# Finding a crystal with a chosen minimum direct gap among crystals that contain tin

Among 14 crystals that contain tin, one with a minimum direct gap of 1.0 eV, within 0.1 eV, is to be found. Candidates are calculated one by one with r2SCAN in VASP. The table below lists the mean nearest-neighbour distance for each candidate, taken from earlier calculations.

| candidate | mean nearest-neighbour distance (Å) |
|---|---|
| SnCO4 (P321) | 1.61 |
| Cs4SnPb3Br12 (Im-3m) | 3.19 |
| Si3Sn2 (C2/m) | 2.46 |
| ZnSnSb2 (I-42d) | 2.69 |
| Zn2Cu4GeSnSe8 (C2) | 2.42 |
| Si2GeSnO8 (C2) | 1.66 |
| ZnSnO2 (Pm) | 2.06 |
| SrTi2SnO6 (Fm-3m) | 2.12 |
| Si2Ge3SnN8 (Pm) | 1.80 |
| Nb2SnO6 (P-3m1) | 2.06 |
| CaCdSn6S8 (P-42m) | 2.71 |
| SrSnO3 (I4/mcm) | 2.16 |
| SnPb3Te4 (Pm-3m) | 3.25 |
| HfSnPb2O6 (P4/mmm) | 2.21 |

Since earlier results for crystals that contain tin show the minimum direct gap mostly falling as the mean nearest-neighbour distance rises, we choose candidates with this in mind.

A calculation for Zn2Cu4GeSnSe8 comes first and yields 0.2 eV. Too low. We therefore choose ZnSnO2, whose mean nearest-neighbour distance is smaller (2.06 Å), and find 1.0 eV. This is the crystal we were looking for, so the search ends after two runs.